## Selecting crystals that contain silicon by their band gap: a worked example

Goal: among 13 crystals that contain silicon, find one whose band gap is 5.5 eV within 0.3 eV. Method: DSH calculations in VASP, one candidate after another. Before these calculations, the structures had been relaxed with HSE06, which is a different method.

Below, the candidates are listed together with their mean atomic mass, which is known beforehand.

```
candidate            mean atomic mass (u)
SiO2 (P6_3/mmc)                     20.03
SiSnPb2O8 (Immm)                    57.43
CdCu2SiSe2S2 (Fmm2)                 61.21
SnSiO4 (F-43m)                      35.13
Hf2SiGeO8 (I-4m2)                   48.81
SiO2 (C222_1)                       20.03
Ca2SiO4 (I4/mmm)                    24.61
SiC (zinc blende)                   20.05
TiSiO4 (F-43m)                      23.32
BaSiF6 (R-3m)                       34.93
SiPbO4 (F-43m)                      49.88
HfSiO4 (I4_1/amd)                   45.10
HfSiO4 (F-43m)                      45.10
```

Among crystals that contain silicon, a higher mean atomic mass mostly goes with a smaller band gap, as earlier results show. We use this to choose among the candidates.

The first calculation is for BaSiF6 and gives 13.9 eV. Too high. Following the rule of thumb, we pick SiSnPb2O8, with a higher mean atomic mass of 57.43 u. The result is 2.3 eV. Linear estimate: a mean atomic mass of about 51.22 u. Nearest candidate left: SiPbO4, with 49.88 u. Result: 5.9 eV. No crystal was found. To see why the search stops, compare two facts. First, the results so far and the search rule require a mean atomic mass between 49.88 u and 57.43 u. Second, none of the candidates not yet tried lies in that range. The result nearest to the range was 5.9 eV, for SiPbO4.